We look for a crystal among 11 crystals of space group R3m with an effective electron mass of 0.340 mₑ. A result within 0.010 mₑ counts. Each candidate is calculated on its own with PBE+D3(BJ) in CP2K. The relaxation of the structures was done beforehand, with PBEsol. The following table gives the band gap of every candidate, taken from earlier calculations.

| candidate | band gap (eV) |
|---|---|
| Mg2Cd2HgSe5 | 0.48 |
| NaSbTeSe | 0.83 |
| Mg2AsI | 0.70 |
| Mg2Cd2HgS5 | 0.95 |
| Al5As2P3 | 1.41 |
| Al4InAs3P2 | 0.84 |
| Al4InP5 | 1.17 |
| Al2AsP | 1.40 |
| ZnGaTlO4 | 0.43 |
| ZnSiCS | 0.90 |
| Ga5As4P | 0.63 |

Among crystals of space group R3m, a larger band gap mostly goes with a larger effective electron mass. This is known from earlier results. It guided my choice.

The first candidate is Al2AsP. Its effective electron mass comes out as 0.319 mₑ. That value is too low. We move to a larger band gap and take Al5As2P3, whose band gap is 1.41 eV. The result is 0.334 mₑ. That matches the target of 0.340 mₑ within the tolerance. The search ends with this crystal.